# How I found the pressure for a chosen lattice parameter c in MoP (WC type)

The question is at which pressure the lattice parameter c of MoP (WC type) reaches 3.1821 Å, within 0.0010 Å. I answered it with PET-MAD-S 1.6 calculations in UPET 0.3.1. The only settings I can do runs at are 0, 2.5, 5 and 10 GPa.

I started at 0 GPa and got 3.1982 Å. The current value is too high. I went to 2.5 GPa because pressure usually shortens the lattice parameters, and that run returned 3.1899 Å. The straight line through the last two results hits the target around 4.8 GPa. The closest setting is 5 GPa, and that gives 3.1823 Å. That meets the target within the tolerance, after three runs.

I've put every run from above into the table below, in chronological order.

```
pressure (GPa)   c (Å)
0               3.1982
2.5             3.1899
5               3.1823
```